Finding the biaxial strain in the (001) plane for a target maximum zone-centre phonon frequency without LO shift in Si2Ge (C2/m)

At which biaxial strain in the (001) plane does the maximum zone-centre phonon frequency without LO shift of Si2Ge (C2/m) come to 512 cm⁻¹, within 3 cm⁻¹? This is answered with calculations in UPET 0.3.1, using PET-MAD-S 1.6. The available settings are limited to -3, -1.5, 0, +1.5 and +3 %.

The first run is at 0 %. It gives 498 cm⁻¹. This value is too low. One run does not show which way to go. A second run is therefore made at -3 %. It gives 526 cm⁻¹. A straight line through the two latest runs suggests about -1.5 %. The run is made at -1.5 %, the closest available setting. It gives 512 cm⁻¹. That meets the target of 512 cm⁻¹. No further runs are needed.